### Crystals of four elements screened by effective electron mass

This search looks among 9 crystals of four elements for an effective electron mass of 0.12 mₑ within 0.01 mₑ. Candidates are taken one by one, and each is calculated with PBEsol in VASP.

The table below gives the band gap for each candidate, taken from earlier calculations.

```
candidate,band gap (eV)
Mg3HgSe2S2 (Cmm2),1.47
ZrTiGe2O6 (P4/mmm),1.06
AlAg2BSe4 (I-4),1.25
BeAg2SnSe4 (I-4),0.36
ScTaPb2O6 (Fm-3m),2.50
MgHg2PbS4 (P3m1),0.45
SrEu2P2O8 (R-3m),0.81
GaCd2CuS4 (I-42m),0.60
Ba2CdHgO4 (Pmn2_1),0.62
```

Among crystals of four elements, a larger band gap has mostly gone with a larger effective electron mass in earlier results. This guides which candidate to try next.

Ba2CdHgO4 is the first candidate. Its result is 0.30 mₑ.

Since the result is above the target, the next candidate should have a smaller band gap. We choose BeAg2SnSe4 (0.36 eV), which gives 0.06 mₑ.

A linear estimate from the last two results places the target near a band gap of 0.42 eV. The nearest remaining candidate is MgHg2PbS4 (0.45 eV), which yields 0.12 mₑ.

With this result inside the tolerance, the search stops here, after three runs.